For Li2TaNbO6 (R-3), the aim is a band gap of 2.86 eV, within 0.01 eV, and the quantity to be varied is the biaxial strain in the (0001) plane. The calculations were carried out at the PBEsol level in Quantum ESPRESSO. Calculations are, however, available only at 0, +1.5, +3 and +4.5 %, so the answer must be drawn from these settings alone.

A first calculation at +4.5 % produces 2.67 eV. +3 % is taken next, because the first run, made at the outermost setting, returned a value that was too low and so left only one direction open. The value at +3 % is 2.75 eV. A linear estimate from the last two points places the target near +0.9 %, so the next run is at +1.5 %, the closest setting available. It gives 2.81 eV. On a linear estimate, the target should be met at approximately +0.3 %. The closest setting on offer is 0 %, and there the result is 2.86 eV. The result lies within the tolerance, so no further runs are needed.